### Finding the biaxial strain in the (0001) plane that gives Ti4CrN3 (P6_3/mmc) the wanted mean nearest-neighbour distance

So, for Ti4CrN3 (P6_3/mmc), we're looking for the biaxial strain in the (0001) plane where the mean nearest-neighbour distance comes out at 2.149 Å, within 0.001 Å. Each run is a PBEsol calculation in Quantum ESPRESSO. Here the choice is fixed in advance: a run is possible at -1, -0.5, 0, +0.5 and +1 % and at no other setting.

Starting with 0 %, the result is 2.157 Å.

With the value too high, and given that stretching a crystal usually moves its atoms apart, the next setting to try is −0.5 %. It gives 2.153 Å.

A straight line through the last two runs hits the target at about −1.00 %. The nearest available setting is −1 %, and there we get 2.148 Å.

That is within the tolerance, so we stop.